Using MACE-MPA-0 in MACE, we seek the biaxial strain in the (100) plane for which the mean nearest-neighbour distance of FeCo2NiB4 (Pm) comes to 1.934 Å, allowing a tolerance of 0.002 Å. Runs were possible at -4.5, -3, -1.5 and 0 % and at no other settings, which limits the question to these points.

The search opens with a run at 0 %, which gives 1.959 Å. The value so far was too high. Because stretching a crystal usually moves its atoms apart, the next run used -1.5 %, which gave 1.949 Å.

The previous step moved toward the target without reaching it, so we continue to -3 %, which yields 1.935 Å. This meets the target of 1.934 Å within the tolerance, and the search stops.